Goal: a mean nearest-neighbour distance of 2.4082 Å (tolerance 0.0006 Å) for W3MoSeS7 (P3m1), by adjusting the strain along [1-100] under uniaxial stress. Method: PBE+D3(BJ) in VASP 6.6.1. In this setup, runs are possible only at -1.5, -1, -0.5 and 0 %.

The first run, at 0 %, gave 2.4162 Å. The value so far is too high. Since stretching a crystal usually moves its atoms apart, I moved to -1 %, which gave 2.4085 Å. The result lies within the tolerance of the target, so no further runs are needed.